## Selecting one of the crystals of four elements by maximum zone-centre phonon frequency without LO shift

Which of 11 crystals of four elements has a maximum zone-centre phonon frequency without LO shift of 176.52 cm⁻¹, within 20.00 cm⁻¹? To answer this, candidates are calculated one after another using MACE-MPA-0 in MACE.

The mean nearest-neighbour distance of each candidate is known from earlier calculations and is listed below.

| candidate | mean nearest-neighbour distance (Å) |
|---|---|
| PtRu3Si2Ge2 (Amm2) | 2.515 |
| YTaCu2Si4 (P4mm) | 2.532 |
| KLuZr2O6 (Pmm2) | 2.115 |
| Al3InSbAs3 (R3m) | 2.540 |
| CoNiRuGe6 (P3m1) | 2.468 |
| Mg2AgBiO4 (Pmc2_1) | 2.083 |
| MgZnGe2O6 (Cm) | 1.823 |
| Mn2Cu2SbAs (P4mm) | 2.625 |
| Al3Ga2AsN4 (R3m) | 1.993 |
| SnPbB2O6 (R-3) | 1.577 |
| TaCrMoC3 (P3m1) | 2.112 |

In earlier work on crystals of four elements, those with a larger mean nearest-neighbour distance were mostly found to have a lower maximum zone-centre phonon frequency without LO shift. Candidates are picked with this in mind.

Starting with CoNiRuGe6 gives a maximum zone-centre phonon frequency without LO shift of 221.59 cm⁻¹. Since the result is above the target, PtRu3Si2Ge2 is chosen next for its larger mean nearest-neighbour distance of 2.515 Å. Its result is 274.79 cm⁻¹. Contrary to expectation, PtRu3Si2Ge2 takes the value further from the target, which shows that the mean nearest-neighbour distance does not determine everything. The search goes on. Since the result is above the target, Mn2Cu2SbAs is chosen next for its larger mean nearest-neighbour distance of 2.625 Å. Its result is 185.47 cm⁻¹. With this the search is complete after three runs: this is the crystal required.